# Locating a target lattice parameter a for C (diamond) by varying the share of C replaced by Sn

The question is at which share of C replaced by Sn the lattice parameter a of C (diamond) reaches 5.5334 Å, to within 0.2000 Å. Calculations with VASP at the AM05+SOC level are used to answer it. Calculations are, however, available only at 0, 12.5, 50, 87.5 and 100 %, so the answer must be drawn from these settings alone.

Starting at 87.5 %, one obtains 6.1850 Å. The result lies above the target, but one run cannot indicate the direction to move. A second run at 100 % gives 6.5644 Å.

Drawing a straight line through the two most recent results, one expects the target at roughly 66 %. At 50 %, the nearest available setting, the value is 5.0475 Å. The search ends without success. Settings 50 % and 87.5 % are adjacent and bracket the target of 5.5334 Å, yet both results fall outside the tolerance. Of these, 50 % comes closest, giving 5.0475 Å, and a straight line between the two results would meet the target at roughly 66 %.